I want to find, among 13 crystals of three elements, one with a band gap of 2.9 eV within 0.2 eV. Each candidate is calculated separately with PBE in ABINIT. Earlier calculations give the mean nearest-neighbour distance of each candidate, as listed below.

| candidate | structure | mean nearest-neighbour distance (Å) |
|---|---|---|
| Al5BN6 | R3 | 1.7699 |
| KZnF3 | cubic perovskite | 2.2319 |
| TiGeO3 | P4mm | 1.9143 |
| TiTa2C3 | P-3m1 | 2.2112 |
| Nb2SiAs | P6_3/mmc | 2.5593 |
| ZrMoN2 | P4/mmm | 2.2312 |
| Zn2CuAu | Heusler | 2.6734 |
| Si3Ge3N8 | R3 | 1.7755 |
| LaRu2Si2 | I4/mmm | 2.5706 |
| TaAlRu2 | P4/mmm | 2.6718 |
| ZnPbS2 | P-4m2 | 2.5150 |
| SnSiO4 | P2_1 | 1.6829 |
| GaIn3P4 | P-43m | 2.4792 |

Among crystals of three elements, a larger mean nearest-neighbour distance has mostly gone with a smaller band gap in earlier results, and this guides my choice.

For TiGeO3, my first candidate, I obtain 1.8 eV. The result is below the target. Next I try SnSiO4, whose mean nearest-neighbour distance is smaller (1.6829 Å), and obtain 3.0 eV. This crystal meets the requirement, and the search ends.